We want the volume per atom of Mg5PbSe3S3 (Cm) to be 24.94 Å³, give or take 0.20 Å³. The setting we change is the pressure. Each run is an MS2 calculation in VASP. Keep the available settings in mind. They are 0, 2, 4 and 8 GPa, and nothing in between.

The first try is at 4 GPa, and it gives 24.16 Å³. With the value too low, we look to what we know: pressure lowers the volume per atom. This points to 2 GPa, which gives 24.97 Å³. Good, that is within the tolerance. No more runs are needed.